Here we're looking for the biaxial strain in the (110) plane that gives AlAs (zinc blende) a volume per atom of 20.7 Å³, within 0.1 Å³. The calculations are done with GFN1-xTB in tblite 0.8.0. The runs are limited to -4.5, -3, -1.5 and 0 %, with nothing in between.

Starting at 0 %, we get 21.7 Å³. The value so far is too high, and we know that stretching a crystal usually gives it more volume. That points us to −1.5 %, which gives 21.3 Å³. We're getting closer, but we need to go further. At −3 % we get 21.0 Å³. If you draw a straight line through the last two points, it reaches the target near −4.5 %. So we go to −4.5 %, the closest available, and get 20.7 Å³. So we're within the tolerance, and that ends the search.